The question here is which share of La replaced by Y sets the mean nearest-neighbour distance of LaAlO3 (cubic perovskite) to 2.037 Å, within 0.003 Å, and we answer it with MACE-MPA-0 calculations in MACE. Calculations are possible at 0, 25, 50, 75 and 100 % and at no intermediate or further settings.

Our first run uses 100 % and returns 2.009 Å. A first result below the target at the outermost setting leaves only one direction open. The search therefore turns to 75 % and finds 2.022 Å. A linear estimate from the last two runs places the target near 46 %. We run at 50 %, the closest setting available, and obtain 2.036 Å. The result meets the target within the tolerance, and the search stops after three runs.